**A search over crystals that contain cadmium for a given density**

Among 9 crystals that contain cadmium, I looked for one with a density of 4.540 g/cm³ to within 0.200 g/cm³. The calculations were done with PBE in the unnamed code, one candidate at a time. The table below gives the known mean atomic mass of each candidate.

```
candidate           mean atomic mass (u)
Cd3Ni2AgPtSn3 (Pm)                111.37
Zn2Cd4PdPt (Pmm2)                 110.24
MgCd5O6 (P3m1)                     56.86
Ga2CdS4 (I-4)                      54.30
Cd2Bi2O7 (C2/m)                    68.62
Cd8TeSe3S4 (Pm)                    87.00
CdO (zinc blende)                  64.20
CdF2 (P4_2/mnm)                    50.14
Li2Mn3CdO8 (R-3m)                  29.94
```

Earlier results for crystals that contain cadmium show that those with a higher mean atomic mass mostly have a higher density, so I used that to guide the choice.

The first candidate was MgCd5O6, with a density of 5.849 g/cm³. Too high, so the search moved to a lower mean atomic mass. The next candidate, CdF2 with 50.14 u, gave 5.198 g/cm³. The result lies above the target. The next candidate was Li2Mn3CdO8, with a lower mean atomic mass of 29.94 u, and it gave 4.334 g/cm³. The short version is that the search found nothing. Its guiding rule and the values we have so far point to a mean atomic mass between 29.94 u and 50.14 u for the crystal we are after. Among the candidates still untried, none has a value in that interval. Of everything we computed, Li2Mn3CdO8 was nearest, at 4.334 g/cm³.